We look for the strain along [11-20] under uniaxial stress that brings the volume per atom of AlCo3 (P-3m1) to 11.385 Å³, within 0.008 Å³, using PBE calculations in the unnamed code. Each candidate setting must come from this list: -3, -2, -1 and 0 %.

At 0 %, the calculation returns 11.554 Å³. So far the result is too high, and physics points the way: stretching a crystal usually gives it more volume. The search therefore tries -1 % and obtains 11.500 Å³. A linear estimate from the last two results points to about -3.1 %. We run the closest setting, -3 %, and get 11.386 Å³. That meets the target of 11.385 Å³ within the tolerance, so no further runs are needed.